# Density of ZrPtGe (half-Heusler) as a function of pressure

Which pressure gives ZrPtGe (half-Heusler) a density of 10.62 g/cm³, within 0.02 g/cm³? This is found by calculation, with PBEsol in VASP. The choice is restricted to 0, 2, 4 and 6 GPa.

The search begins at 0 GPa, which gives 10.33 g/cm³.

2 GPa is tried next because the value so far is too low and pressure raises the density. The result is 10.46 g/cm³.

Drawing a straight line through the last two results puts the target near 4.5 GPa. At 4 GPa, the nearest available, the value is 10.58 g/cm³.

Still short of the target, so the search continues in the same direction to 6 GPa, giving 10.70 g/cm³.

No available setting reaches 10.62 g/cm³ within the tolerance. The target sits between the neighbouring settings 4 GPa and 6 GPa, and a straight line between their results meets it at about 4.7 GPa. The nearer of the two is 4 GPa, which gives 10.58 g/cm³.